The target is a volume per atom of 21.841 Å³ for MgCuBi (half-Heusler), within 0.030 Å³. The setting to vary is biaxial strain in the (110) plane. Each run uses r2SCAN in the unnamed plane-wave code. The settings at which a calculation may be performed are restricted to 0, +0.75, +1.5 and +2.25 %.

The search begins at +0.75 %. There the value is 21.639 Å³. So far the result was too low. It is known that stretching a crystal usually gives it more volume. That pointed to +1.5 % as the next setting. The run gave 21.853 Å³. The target is 21.841 Å³, and this is within the tolerance. We stop here.